Which biaxial strain in the (010) plane brings the strain normal to the plane of KLaSn2O6 (Amm2) to −1.1 %, within 0.1 %, can be answered with PET-OMat-S calculations in UPET, and that is what was done here. We can run the calculation at -2, -1, +1 and +2 % and at no other setting.

A first calculation at +1 % comes out at −0.7 %. Because a crystal that is stretched in a plane usually gets thinner across it, a result that is too high points toward +2 %. Running that setting gives −1.3 %. The search ends without a match. Between +1 % and +2 %, two adjacent settings, the result passes through −1.1 %, but neither falls within the tolerance. The nearer of the two is +2 %, giving −1.3 %, and a linear estimate places the target near +1.7 %.